Control of the volume per atom of Ta2Co9W (R3m) by the strain along [11-20] under uniaxial stress

Calculations with PBEsol in VASP locate the strain along [11-20] under uniaxial stress at which the volume per atom of Ta2Co9W (R3m) comes to 11.34 Å³, accepting a deviation of 0.01 Å³. We compute this quantity only at -0.75, 0, +0.75 and +1.5 %.

A first calculation at 0 % gives 11.39 Å³.

The value so far is too high. Since stretching a crystal usually gives it more volume, the next run uses −0.75 %, which gives 11.35 Å³.

The run at −0.75 % gives 11.35 Å³ and meets the target of 11.34 Å³, after two runs in total.